Search among crystals that contain silver for a target formation energy

Starting from 10 crystals that contain silver, candidates were calculated one by one with PBEsol in Quantum ESPRESSO to find one with a formation energy of -1.28 eV/atom, within 0.06 eV/atom. For each candidate, the mean nearest-neighbour distance from earlier calculations is given here.

| candidate | mean nearest-neighbour distance (Å) |
|---|---|
| Mg2AgRh (Heusler) | 2.74 |
| CaLiAlAg (F-43m) | 2.92 |
| KTa2AgO6 (R32) | 2.11 |
| GaAgRe2 (P4/mmm) | 2.62 |
| BaCuAgO2 (C2/c) | 2.02 |
| Cu4Ag3 (I4/mmm) | 2.57 |
| Hf2AgN3 (R-3m) | 2.12 |
| AgP2HO6 (R32) | 1.77 |
| GaNi3Ag3Bi (Pmm2) | 2.56 |
| Ag8Sn (I4/mmm) | 2.86 |

Earlier results for crystals that contain silver showed that those with a larger mean nearest-neighbour distance mostly had a higher formation energy. This guided the choice of candidates.

The first calculation, for GaNi3Ag3Bi, gave a formation energy of 0.12 eV/atom. This was too high, so a crystal with a smaller mean nearest-neighbour distance came next: BaCuAgO2, with a mean nearest-neighbour distance of 2.02 Å. It gave -1.27 eV/atom. With this, the crystal matching -1.28 eV/atom had been found, after two runs.